A density of 11.70 g/cm³, within 0.20 g/cm³, is sought among 11 crystals of space group R-3m. Candidates are calculated one after another with SevenNet-0 in SevenNet. The mean atomic mass is already available for each candidate. It is shown in the table.

```
candidate   mean atomic mass (u)
Rb2LiInCl6                 50.54
Ni3SnPbS2                  80.87
RbLaO2                     64.09
AlCu4                      56.23
Hf6TiC7                    85.92
NiO                        37.35
Ti3Nb2N5                   39.94
NaBiO2                     65.99
MnPtO2                     70.50
TiCo2RuSi4                 47.39
GaAlN2                     31.18
```

Among crystals of space group R-3m, a higher mean atomic mass mostly goes with a higher density, according to earlier results. The search made use of this.

RbLaO2 is calculated first. Its density comes out as 5.31 g/cm³.

This falls short of the target. Hf6TiC7 is chosen next, since its mean atomic mass of 85.92 u is higher. The result is 11.64 g/cm³.

This crystal is the one sought. The search needed two runs in total.